Tuning the mean nearest-neighbour distance of WMoO6 (P4/nmm) through the pressure

To find the pressure at which WMoO6 (P4/nmm) attains a mean nearest-neighbour distance of 1.8019 Å, within 0.0010 Å, we performed a series of r2SCAN calculations with VASP 6.6.1. Since runs are possible only at 0, 2.5, 5 and 10 GPa, the answer is restricted to these values.

The first calculation, at 2.5 GPa, gives 1.8077 Å. It is known that pressure usually brings the atoms closer together. As the current result was too high, this pointed to 10 GPa as the next setting, and the run there gave 1.7984 Å. From a linear estimate through the previous two runs, the target should lie at about 7.2 GPa. The closest setting that can be used is 5 GPa, and it gives 1.8049 Å. The search closed without success. Of the two adjacent settings 5 GPa and 10 GPa, whose results enclose the target of 1.8019 Å, 5 GPa comes nearer with 1.8049 Å, but still lies outside the tolerance, as does the other. Interpolating linearly between them gives about 7.3 GPa for the target.